The aim is to find the share of Se replaced by Te at which PdPtSe2S2 (single layer) has a band gap of 1.114 eV to within 0.007 eV. Each run is a PBEsol calculation in Quantum ESPRESSO. Calculations are available only at 0, 25, 50, 75 and 100 %.

Starting from 25 % gives 1.189 eV.

This is too high, and one run does not show which way to go. A second run at 0 % gives 1.230 eV.

The last two runs, joined by a straight line, point to about 71 %. At 75 %, the nearest setting available, the result is 1.113 eV.

With the result this close to 1.114 eV, within the tolerance, no further runs are needed. The search took three runs.